Among 13 crystals with the Heusler structure, I'm looking for one whose Young's modulus comes to 155.66 GPa, within 9.00 GPa. Method: r2SCAN in the unnamed code, one candidate per run. We already have the mean nearest-neighbour distance for all candidates from earlier calculations:

| candidate | mean nearest-neighbour distance (Å) |
|---|---|
| TaNbMo2 | 2.79 |
| Ac2ZnPb | 3.51 |
| MnNi2Sb | 2.61 |
| LiIn2Rh | 2.80 |
| PtWGe2 | 2.70 |
| Al2FeRh | 2.53 |
| AlNi2W | 2.54 |
| Al2CoAu | 2.61 |
| Ac2ZnHg | 3.44 |
| RuWGe2 | 2.66 |
| LiSc2Co | 2.78 |
| Al2CoNi | 2.48 |
| LiPd2Si | 2.56 |

Past results on crystals with the Heusler structure point one way. A larger mean nearest-neighbour distance usually comes with a lower Young's modulus, and that helps decide what to try. Starting with Ac2ZnPb, the calculated Young's modulus is 45.33 GPa. Too low. Going to a smaller mean nearest-neighbour distance, I picked LiIn2Rh (2.80 Å), which gives 110.28 GPa. The result is below the target, so the next candidate should have a smaller mean nearest-neighbour distance. MnNi2Sb has 2.61 Å and comes out at 82.27 GPa. Against the rule of thumb, MnNi2Sb moved away from the target. Mean nearest-neighbour distance is a guide, not the whole story. With the result below the target, the search moved to Al2CoNi, whose mean nearest-neighbour distance is smaller at 2.48 Å, and obtained 279.40 GPa. The last two results, joined by a straight line, point to a mean nearest-neighbour distance of about 2.56 Å. Among the candidates left, LiPd2Si is nearest, with 2.56 Å, and gives 127.37 GPa. A linear estimate from the two most recent results suggests a mean nearest-neighbour distance of approximately 2.55 Å. The nearest remaining candidate is AlNi2W, with 2.54 Å, which yields 161.59 GPa. That is the one. Finished after six runs.